Which of 12 crystals of space group P3m1 that contain sulfur has a maximum zone-centre phonon frequency without LO shift of 335 cm⁻¹, within 5 cm⁻¹? The maximum zone-centre phonon frequency without LO shift is calculated for one candidate at a time with PET-OMat-S in UPET. The table below gives the known mean atomic mass of every candidate.

| candidate | mean atomic mass (u) |
|---|---|
| Zn5PbS6 | 60.5 |
| Zn3CdSeS3 | 60.5 |
| Pb3TeSeS | 143.4 |
| Zn5HgS6 | 60.0 |
| Cd5PbS6 | 80.1 |
| MgZn2CdS4 | 49.5 |
| Hg5PbS6 | 116.9 |
| FeCu2Se2S | 62.2 |
| Mg2Zn2TeS3 | 50.4 |
| Cd6TeSe4S | 95.8 |
| Mg2HgSeS2 | 65.4 |
| Cd3Hg3TeS5 | 102.2 |

Earlier data on crystals of space group P3m1 that contain sulfur link the mean atomic mass to the maximum zone-centre phonon frequency without LO shift. A higher mean atomic mass there mostly means a lower maximum zone-centre phonon frequency without LO shift. This directs the search. First candidate: Cd5PbS6, with a maximum zone-centre phonon frequency without LO shift of 286 cm⁻¹. The result is below the target. The next candidate should have a lower mean atomic mass. Mg2Zn2TeS3, at 50.4 u, gives 370 cm⁻¹. Linear estimate from the last two results: mean atomic mass of about 62.8 u. Nearest remaining candidate: FeCu2Se2S, at 62.2 u. Result: 297 cm⁻¹. The last two points, joined by a straight line, reach the target near a mean atomic mass of 56.1 u. Zn5HgS6 is the nearest candidate left (60.0 u). It gives 332 cm⁻¹. The search ends with this crystal, after four runs. Its result is within the tolerance.